This search addresses the pressure at which Pd (fcc) attains a density of 12.260 g/cm³ (tolerance 0.020 g/cm³), using VASP at the PBEsol level. The search was confined to the discrete settings 0, 2, 4, 6 and 8 GPa.

The first run, at 0 GPa, gives 12.151 g/cm³.

Because pressure raises the density and the current value was too low, 2 GPa was chosen for the next run, giving 12.268 g/cm³.

The result falls within the tolerance, and the search was terminated at this point.